To find the share of In replaced by Ga that gives AlIn4As3P2 (Cm) an estimated Vickers hardness of 4.9 GPa (within 0.1 GPa), I ran UPET 0.3.1 with PET-OMAD-S at several settings. We can only run it at 0, 25, 50, 75 and 100 %.

The starting point was 0 %, which gave 4.3 GPa.

The first run used a setting at one end of the range, and its value was too low. So only settings on one side are left. Next I tried 50 %. It gives 4.9 GPa. This lies within the tolerance of the target. The search took two runs.